This section determines the share of Se replaced by S at which the formation energy of Mg5TeSe4 (I4/m) reaches -1.3900 eV/atom, within 0.0060 eV/atom, using r2SCAN calculations in VASP. Calculations are available only at the settings 0, 25, 50, 75 and 100 %.

The first run, at 50 %, gives -1.4038 eV/atom. To learn which way to move from a value below the target, a second calculation is carried out at 75 %. It gives -1.4386 eV/atom. Because the previous step led away from the target, the setting is changed to 0 %, on the opposite side. The result is -1.3416 eV/atom. The target falls between the values obtained at 0 % and 50 %. A run at 25 %, which lies between these settings, yields -1.3717 eV/atom. Between the neighbouring settings 25 % and 50 % the result passes the target of -1.3900 eV/atom, yet neither value is within the tolerance. The best available approximation is 50 %, which gives -1.4038 eV/atom. Linear interpolation places the target at roughly 39 %.